Among 15 films with (001) faces, we look for one with an ionisation energy of 3.834 eV within 0.200 eV. The ionisation energy is calculated for one candidate at a time with HSE06@PBE in GPAW 26.7.0. The structures were not relaxed with the method used here but with r2SCAN. For each candidate, the band gap has been calculated before. These values are summarised in the table that follows.

| candidate | crystal structure | film | band gap (eV) |
|---|---|---|---|
| NaSbO2(001) | C2/c | 8.7 Å | 2.85 |
| InCl(001) | Cmcm | 13.4 Å | 2.31 |
| NaReO4(001) | I4_1/a | 8.7 Å | 5.23 |
| Al2Ga2GeO8(001) | C2/m | 22.9 Å | 3.37 |
| YN(001) | rock salt | 22.1 Å | 1.31 |
| GeSnO4(001) | I4_1/a | 10.7 Å | 3.02 |
| PbS(001) | rock salt | 8.9 Å | 1.48 |
| SnO2(001) | Pbcn | 5.3 Å | 2.39 |
| Li4HN(001) | I4_1/a | 7.4 Å | 1.90 |
| Na2Be2O3(001) | P2_1/c | 4.9 Å | 4.50 |
| RbBSe3(001) | P2_1/c | 11.9 Å | 2.55 |
| ZnF2(001) | rutile | 6.3 Å | 6.28 |
| CsGaS2(001) | C2/c | 11.0 Å | 3.82 |
| Ge2SnO6(001) | C2/c | 10.6 Å | 2.90 |
| MgS(001) | rock salt | 7.8 Å | 3.84 |

The choice of candidates is guided by earlier results for films with (001) faces. In these, the ionisation energy is mostly higher when the band gap is larger.

The first candidate is CsGaS2(001), with an ionisation energy of 6.054 eV. Too high a result calls for a smaller band gap. The candidate SnO2(001), at 2.39 eV, gives 8.637 eV. Against expectation, the result for SnO2(001) is further from the target. The band gap gives only a rough guide. Since the value is too high, YN(001) is taken next for its smaller band gap of 1.31 eV. The result is 3.949 eV. This crystal is the one that was sought. Its value matches the target of 3.834 eV within the tolerance.